Which of the crystals with the cubic perovskite structure had the maximum atomic spin moment we wanted

We had 8 crystals with the cubic perovskite structure and wanted one with a maximum atomic spin moment of 3.184 μB, give or take 0.100 μB. Each candidate took its own WC calculation in FLEUR, one after the other. Before any of this, the crystal structures had been relaxed with PBEsol.

Here is the density of states near the Fermi level for each candidate, as known from earlier calculations.

```
candidate  DOS within 0.2 eV of the Fermi level (states/eV per atom)
NdMnO3                                                         1.608
RuPbO3                                                         0.603
NiHgF3                                                         0.479
SrVO3                                                          0.311
KFeF3                                                          0.770
NdCrO3                                                         1.500
KCoF3                                                          0.912
LaMnO3                                                         0.242
```

Earlier results for crystals with the cubic perovskite structure showed that those with a higher density of states near the Fermi level mostly had a larger maximum atomic spin moment. We used that to guide the choice.

We picked LaMnO3 to start with, and it came out at 2.975 μB.

It was too low, so we went for a crystal with a higher density of states near the Fermi level. That was SrVO3, at 0.311 states/eV per atom, and it came out at 0.000 μB.

For SrVO3 the value went the wrong way, which showed that density of states near the Fermi level did not tell the whole story. The search continued. To bring the value up, the next pick had a higher density of states near the Fermi level. It was NdMnO3, whose density of states near the Fermi level was 1.608 states/eV per atom, and the result was 3.213 μB.

So this crystal was the one, and the search ended.